# Finding the strain along [010] under uniaxial stress that gives IrWO4 (Cmmm) the mean nearest-neighbour distance we want

Which strain along [010] under uniaxial stress gives IrWO4 (Cmmm) a mean nearest-neighbour distance of 1.983 Å, to within 0.001 Å? We find out by calculating with optB88-vdW in VASP. We can only run calculations at -2.4, -1.6, -0.8 and 0 %, so those are the settings we have to work with.

We start at 0 % and get 1.986 Å. Right now we are too high. Here the physics helps: stretching a crystal usually moves its atoms apart. That points us to -1.6 %, which gives 1.979 Å.

Fitting a straight line to the last two results, we land at roughly -0.69 %. The closest setting is -0.8 %, and there we get 1.983 Å. We are within the tolerance now, so we can stop. In total it takes three runs.